## The electron affinity of films that contain sulfur and the search for a target value

This search looked for a crystal among 13 films that contain sulfur with an electron affinity of 3.971 eV, within 0.090 eV. The electron affinity was computed one candidate at a time, with r2SCAN in VASP. The atomic positions and cell shapes came from an earlier relaxation with LDA. Earlier calculations had given the band gap for each candidate, as shown in the following table.

| candidate | crystal structure | film | band gap (eV) |
|---|---|---|---|
| NaLuS2(11-20) | R-3m | 7.6 Å | 2.980 |
| MgZn2S3(010) | – | 12 Å, S at the surface | 3.291 |
| ZnS(10-10) | P6_3mc | 10.8 Å | 1.591 |
| Ge5Te4S(010) | Cm | 8.1 Å | 0.736 |
| MgZn3CdS5(11-20) | R3m | 5.8 Å | 3.109 |
| GeSnS2(010) | Cm | 7.7 Å | 0.946 |
| FeS2(001) | – | 8 Å, S at the surface | 0.894 |
| GeS2(10-11) | P3_221 | 8.0 Å | 0.945 |
| Ga2S3(100) | Imm2 | 12.6 Å | 2.285 |
| PdPtSe2S2(010) | P2_1/c | 5.6 Å | 0.306 |
| Pb5SeS4(110) | I4/mmm | 5.9 Å | 1.689 |
| Mg2SeS(11-20) | R3m | 6.1 Å | 3.445 |
| PbS(001) | – | 15 Å, Pb at the surface | 0.920 |

Earlier results for films that contain sulfur showed that those with a larger band gap mostly had a smaller electron affinity, and this was used to guide the choice of candidates.

1. For the first candidate, GeSnS2(010), the electron affinity was 3.802 eV.
2. This was too low, so a crystal with a smaller band gap was chosen next: Ge5Te4S(010), whose band gap was 0.736 eV. It gave 3.989 eV.

This was the crystal that was being looked for, so the search ended.